We look for the share of Tl replaced by Rb that brings the lattice parameter b of GaTlTeSe (Fmmm) to 11.63 Å (tolerance 0.01 Å), calculating with PBEsol in VASP. Runs are only possible at the settings 0, 25, 50, 75 and 100 %.

At 50 %, the calculation gives 11.49 Å. The result lies below the target. To find the direction, a second run at 0 % follows, giving 11.40 Å. The result moved away from the target, and the next run goes the other way, to 75 %. It gives 11.57 Å. The direction was right, the step too short. At 100 %, further on, the result is 11.63 Å. The result lies within the tolerance, and the search ends after four runs.

All runs from this page are collected below in the order they were carried out.

| share replaced (%) | b (Å) |
|---|---|
| 50 | 11.49 |
| 0 | 11.40 |
| 75 | 11.57 |
| 100 | 11.63 |